This section seeks the strain along [010] under uniaxial stress that brings the mean nearest-neighbour distance of MnCoNi6 (Pmm2) to 2.4609 Å within 0.0020 Å, using a series of MACE-MPA-0 calculations in MACE. The set of settings at which calculations were possible is limited to -1, 0, +1 and +2 %.

The starting point is 0 %, for which the calculation returns 2.4765 Å. The search has so far produced a value that is too high. As stretching a crystal usually moves its atoms apart, the next run is made at −1 %, which returns 2.4610 Å. The result is therefore within the tolerance, and the search concludes.